For ZnCd4Te5 (Cm), we look for the biaxial strain in the (001) plane that gives a mean nearest-neighbour distance of 2.7267 Å within 0.0006 Å. Each run is a calculation with PBEsol in GPAW 26.7.0. Only the settings -1.5, -1, -0.5 and 0 % can be used in the calculations.

At 0 %, the calculation yields 2.7311 Å. It is known that stretching a crystal usually moves its atoms apart. With the present value too high, the search therefore continues with -1 %, and the result is 2.7227 Å. A straight line through the last two runs reaches the target at about -0.52 %. The nearest available setting is -0.5 %, which gives 2.7270 Å. This agrees with the target of 2.7267 Å within the tolerance, which concludes the search after three runs.

The table below lists all runs described above, in the order in which they were carried out.

```json
[
  {"strain (%)": 0, "mean nearest-neighbour distance (Å)": 2.7311},
  {"strain (%)": -1, "mean nearest-neighbour distance (Å)": 2.7227},
  {"strain (%)": -0.5, "mean nearest-neighbour distance (Å)": 2.7270}
]
```